## Finding a crystal with a set minimum direct gap among sheets that contain molybdenum

Candidates: 12 sheets that contain molybdenum. Target minimum direct gap: 1.50 eV, within 0.04 eV. Method: r2SCAN+D3(BJ) in VASP, one candidate at a time. Earlier calculations give the mean nearest-neighbour distance of each candidate:

| candidate | form | mean nearest-neighbour distance (Å) |
|---|---|---|
| WMoSeS3 | 3 layers | 2.4217 |
| W2MoSe3S3 | 2 layers | 2.4410 |
| Mo4Se5S3 | single layer | 2.4517 |
| MoTeS | single layer | 2.5206 |
| WMoTeSe3 | single layer | 2.5600 |
| Mo2Se3S | single layer | 2.4641 |
| MoTe4Br | 2 layers | 2.7557 |
| W3MoSeS7 | 2 layers | 2.4129 |
| Mo4Te2SeS5 | 2 layers | 2.4607 |
| WMoS4 | single layer | 2.4023 |
| WMo3S8 | 2 layers | 2.3998 |
| W2MoSe2S4 | single layer | 2.4281 |

The choice is guided by earlier results for sheets that contain molybdenum. There, a larger mean nearest-neighbour distance usually means a smaller minimum direct gap. WMo3S8 is calculated first. It gives 1.76 eV. The result is too high. Next is Mo2Se3S, with a larger mean nearest-neighbour distance (2.4641 Å). It gives 1.62 eV. Linear estimate for the mean nearest-neighbour distance: about 2.5192 Å. Nearest remaining candidate: MoTeS, at 2.5206 Å. Result: 1.52 eV. This is the crystal sought. The search ends after three runs.